Finding the biaxial strain in the (001) plane at which ZrO2 (P4_2/mnm) reaches a target density

The aim of this numerical experiment is to find the biaxial strain in the (001) plane at which the density of ZrO2 (P4_2/mnm) reaches 5.376 g/cm³, within 0.010 g/cm³, using PET-OMat-S+D3(BJ) calculations in UPET. Only the settings -2.25, -1.5, -0.75 and 0 % are admissible in the runs, which means that the search proceeds over these values alone.

At 0 %, the starting point of the search, the result is 5.291 g/cm³. As the current result is too low and stretching a crystal usually lowers its density, the search continues on the side this indicates, with -0.75 %. That run gives 5.345 g/cm³.

Fitting a straight line to the last two results suggests a setting of about -1.18 %. The run at -1.5 %, which is closest to this estimate, gives 5.398 g/cm³. The target of 5.376 g/cm³ is bracketed by the results for -1.5 % and -0.75 %, two neighbouring settings, but both remain outside the tolerance. Of the two, -1.5 % comes closest with 5.398 g/cm³. Linear interpolation suggests that the target would be met at about -1.19 %.